We searched 14 crystals that contain selenium for a minimum direct gap of 1.2 eV within 0.1 eV, calculating one candidate at a time with HSE06 in VASP. Relaxation of the structures was done earlier with LDA.

The known mean atomic mass of each candidate:

```
candidate       structure  mean atomic mass (u)
Zn4SeS3              P3m1                    55
Hg4SeS3              P3m1                   122
ScAlGa2Se6             R3                    69
GeSe            rock salt                    76
Cd4SeS3              P3m1                    78
Na2Se        antifluorite                    42
LiBSe2               P3m1                    44
Sc2GeTe2Se2          Imm2                    82
Cd2TeSe              P3m1                   108
Ge4Te2SeS            C2/m                    82
Zn4Se3S                Cm                    66
Cd4Se3S                Cm                    90
Pb4Te2SeS            C2/m                   149
Mg4Se3S               R3m                    46
```

For crystals that contain selenium, earlier results mostly pair a higher mean atomic mass with a smaller minimum direct gap, and this guides the search. For Cd4SeS3, the first candidate, the result is 2.0 eV. Too high. Next is Cd4Se3S, with the higher mean atomic mass of 90 u, giving 1.8 eV. A linear estimate from the last two results points to a mean atomic mass near 126 u, so we take Hg4SeS3 (122 u), the nearest remaining, and get 0.3 eV. The last two results, joined by a straight line, suggest a mean atomic mass of roughly 103 u. The remaining candidate nearest to it, Cd2TeSe at 108 u, yields 1.2 eV. This lies close enough to the target of 1.2 eV, which makes this crystal the answer.